Among 11 crystals that contain germanium, the aim was to find one whose median optical transition energy is 10.074 eV, give or take 0.300 eV. Each candidate was calculated in turn with r2SCAN, using VASP 6.6.1. Earlier calculations already give us the minimum direct gap for every candidate, listed here:

| candidate | minimum direct gap (eV) |
|---|---|
| CdGeP2 (I-42d) | 1.24 |
| GeSiO3 (cubic perovskite) | 2.83 |
| ZnCu2GeS4 (I-42m) | 0.79 |
| Ge3PbTe4 (R3m) | 0.99 |
| ZnCu2GeS4 (I-4) | 1.03 |
| Li8GeSnO8 (Amm2) | 3.94 |
| MgGeP2 (I-42d) | 1.74 |
| CdCu2GeSe4 (I-42m) | 0.15 |
| ZrGeO3 (cubic perovskite) | 2.10 |
| GeCO4 (I-4) | 5.91 |
| GeO2 (Pbca) | 2.83 |

Earlier results for crystals that contain germanium show that those with a larger minimum direct gap mostly have a higher median optical transition energy, and I used that to guide the choice.

1. First up was ZnCu2GeS4 (I-4), at 5.058 eV.
2. Too low, so I moved to a crystal with a larger minimum direct gap, namely Li8GeSnO8 (3.94 eV), which gave 10.252 eV.

This crystal fits the target, so no further candidates needed checking.